Exercise: search 15 crystals that contain lanthanum for a bulk modulus of 135.46 GPa. The tolerance is 6.00 GPa. We calculate one candidate at a time with MACE-MPA-0 in MACE.

Earlier calculations provide one number per candidate, the formation energy. The table shows them.

| candidate | structure | formation energy (eV/atom) |
|---|---|---|
| La4Al3GaO12 | R-3 | -3.305 |
| NaLaSn2O6 | Pmm2 | -2.236 |
| LaYRu4P4 | C2/m | -1.039 |
| YbLaAl2O6 | P-3m1 | -3.006 |
| CsLaHf2O6 | P4/mmm | -3.370 |
| LaLuTl2S4 | C2/m | -1.498 |
| La2Al4Ag3Au3 | Amm2 | -0.516 |
| LaO | rock salt | -3.010 |
| La2ScTiO6 | Fm-3m | -3.436 |
| LaAg3Si2 | P6/mmm | -0.117 |
| LaGaInPd | Cmmm | -0.720 |
| La3YTa2Nb2O16 | C2 | -3.349 |
| LiLaIn6 | P4/mmm | -0.307 |
| LaScRu2O6 | R3 | -2.196 |
| LaYBr3Cl3 | P3 | -2.276 |

We can use a trend found in earlier results for crystals that contain lanthanum. In these crystals, the bulk modulus is mostly lower where the formation energy is higher. That guides our choice.

1. We start with NaLaSn2O6. The calculation gives 144.86 GPa.
2. We are above the target. We therefore move to a higher formation energy. The candidate LaScRu2O6 has -2.196 eV/atom and gives 145.30 GPa.
3. The rule of thumb fails for LaScRu2O6. Its result lies further from the target. The formation energy is only a rough guide, and we continue. We are above the target. We therefore move to a higher formation energy. The candidate LaYRu4P4 has -1.039 eV/atom and gives 131.75 GPa.

This lies within the tolerance. The search therefore stops at this crystal.